Finding the pressure that gives B2PN (Pmm2) its wanted volume per atom

We ask at which pressure the volume per atom of B2PN (Pmm2) reaches 11.76 Å³, within 0.03 Å³, and answer this with calculations using PBE+D3(BJ) in VASP. Only the settings 0, 0.5, 1 and 1.5 GPa enter the calculations, so the answer must come from among them.

Starting at 0 GPa, we find 11.97 Å³. The current result is too high, and pressure lowers the volume per atom. The next run therefore uses 1 GPa and yields 11.62 Å³.

Drawing a straight line through the two latest results puts the target near 0.60 GPa. At 0.5 GPa, the closest setting on offer, the result is 11.78 Å³. The value now falls within the tolerance, which ends the search after three runs.